## What pressure gives NbPtSe4 (P2/m) the wanted lattice parameter c

Target for NbPtSe4 (P2/m): a lattice parameter c of 6.198 Å, within 0.010 Å. I vary the pressure and calculate each setting with PBE+D3(BJ) in GPAW. The settings available to me are 0, 2, 4 and 6 GPa, and no others.

The first setting I try is 0 GPa. Result: 6.240 Å.
Pressure usually shortens the lattice parameters. With the current value too high, that points me to 2 GPa, and the run there gives 6.194 Å.
That is inside the tolerance, and I need no further runs.
From interpolation between the runs, 6.198 Å itself would fall at about 1.83 GPa.